For Pt4Ru (I4/mmm), we look for the biaxial strain in the (001) plane that brings the strain normal to the plane to −2.28 %, allowing a tolerance of 0.20 %. Each run is a calculation with SevenNet-0 in SevenNet. We should keep in mind that runs can only be made at the following settings: -1.5, -0.75, +0.75 and +1.5 %.

The first run, at +0.75 %, gives −1.13 %. The value so far is too high. Since a crystal that is stretched in a plane usually gets thinner across it, the next setting should lie on the side this indicates, and so we take +1.5 %, which gives −2.26 %. This is within the tolerance, and the search is complete after two runs.